### Ni3Pd3Si2Ge (P-6): adjusting the biaxial strain in the (0001) plane to obtain a set volume per atom

This search looked for the biaxial strain in the (0001) plane that gave Ni3Pd3Si2Ge (P-6) a volume per atom of 13.23 Å³, within 0.01 Å³. The volume per atom was calculated with PBE, using GPAW. We were able to run the calculations at 0, +0.5, +1 and +1.5 % and at no other settings.

At 0 %, the first calculation gave 13.14 Å³. At this point the value was too low. From physics, stretching a crystal usually gives it more volume. Following this, +0.5 % was run next and gave 13.17 Å³.

The last two runs, joined by a straight line, pointed to about +1.50 %. Since the nearest available setting was +1.5 %, the run was made there. It gave 13.23 Å³. The run at +1.5 % gave 13.23 Å³, which met the target of 13.23 Å³. In total, three runs were needed.

For reference, the runs from this section were collected in the following table in the order they were made.

```
strain (%),volume per atom (Å³)
0,13.14
0.5,13.17
1.5,13.23
```